Our goal is a volume per atom of 6.47 Å³, within 1.00 Å³, among 13 crystals with the wurtzite structure. We compute the volume per atom of one candidate after another with optB88-vdW in SIESTA.

Our starting point is the mean atomic mass of each candidate, listed below.

| candidate | mean atomic mass (u) |
|---|---|
| NbN | 53.46 |
| GeTe | 100.11 |
| CdTe | 120.00 |
| InN | 64.41 |
| MgTe | 75.95 |
| PbO | 111.60 |
| ZnO | 40.69 |
| VN | 32.47 |
| MgS | 28.18 |
| GaN | 41.87 |
| BN | 12.41 |
| ZnSe | 72.18 |
| HgTe | 164.09 |

Earlier results for crystals with the wurtzite structure show that those with a higher mean atomic mass mostly have a larger volume per atom. We use this to guide the choice.

We start with ZnSe, whose volume per atom comes out at 24.14 Å³. Since the value lies above the target, we move to a lower mean atomic mass and take BN, at 12.41 u. It yields 6.04 Å³. The result lies within the tolerance of the target, which makes this the crystal we seek.